Target: an effective hole mass of 0.80 mₑ (tolerance 0.01 mₑ) for W2Mo2SeS7 (P3m1), adjusted through the biaxial strain in the (0001) plane. Method: PBE+D3(BJ), GPAW 26.7.0. Calculations are available only at -2, -1, 0 and +1 %.

The search starts at -2 %, with a result of 1.04 mₑ. A value that is too high at the very end of the range leaves only the settings on one side to be tried, and the search accordingly moved to -1 %, where the result was 0.94 mₑ.

A straight line through the last two runs reaches the target at about +0.4 %. The nearest available setting is 0 %, which gives 0.86 mₑ. The last two results, connected by a straight line, meet the target at about +0.7 %. At +1 %, the closest available setting, the result is 0.80 mₑ. With this result inside the tolerance, the search is complete. It required four runs.